Adjusting the share of F replaced by O to obtain a target lattice parameter a for AgBF5 (P4/n)

We searched for the share of F replaced by O that brought the lattice parameter a of AgBF5 (P4/n) to 6.613 Å, within 0.003 Å, using PET-MAD-S 1.6 calculations performed with UPET 0.3.1. The grid of settings comprised 0, 2.5, 5 and 10 % only.

A first calculation was made at 0 % and gave 6.593 Å.

A value that was too low came from the first run, which used an extreme setting. The remaining settings all lay on one side, so 5 % was taken next, with a result of 6.628 Å.

According to a linear estimate based on the last two runs, the target lay at about 2.9 %. The next run was therefore made at 2.5 %, giving 6.611 Å.

The result met the target of 6.613 Å within the tolerance, so no further runs were made.